Target: a maximum zone-centre phonon frequency without LO shift of 877.56 cm⁻¹ (tolerance 30.00 cm⁻¹) among 11 crystals of space group R3m. I run SevenNet-0 in SevenNet on one candidate after another.

The mean atomic mass is already known for every candidate:

```
candidate   mean atomic mass (u)
Si3SnC4                       31
KNbS3                         46
BaSrHf2O6                     68
ZnCuSe2                       72
LiScTe2                       77
Si3PbC4                       42
AlGa2InSb4                    96
BaHfO2                        87
ZnSnTeSe                      98
LaLuPCl                       95
MgAlInO4                      33
```

Among crystals of space group R3m, a higher mean atomic mass has mostly gone with a lower maximum zone-centre phonon frequency without LO shift in earlier results, so I let the mean atomic mass guide my choice. First candidate: ZnSnTeSe. Its maximum zone-centre phonon frequency without LO shift comes out as 191.27 cm⁻¹. Since the value is too low, I pick MgAlInO4, whose mean atomic mass is lower at 33 u. Result: 669.30 cm⁻¹. Too low, so next a crystal with a lower mean atomic mass: Si3SnC4, at 31 u. It gives 865.57 cm⁻¹. This is the crystal I was looking for, and the search ends after three runs.